This search looks for the pressure at which Ga2InAsP2 (P3m1) has a lattice parameter a of 3.9999 Å, within 0.0050 Å. Each run uses rev-vdW-DF2 in CP2K. Runs are available only at 0, 2, 4 and 6 GPa.

Run one is at 0 GPa and gives 4.0437 Å.
So far the result is too high. Because pressure usually shortens the lattice parameters, the search moved to 4 GPa. That run gave 3.9665 Å.
A linear estimate from the last two runs puts the target near 2.3 GPa. The closest setting is 2 GPa, which gives 4.0028 Å.
This value lies close enough to the target of 3.9999 Å. The search is complete.

Below is a table of all runs from this description, listed in order of execution.

| pressure (GPa) | a (Å) |
|---|---|
| 0 | 4.0437 |
| 4 | 3.9665 |
| 2 | 4.0028 |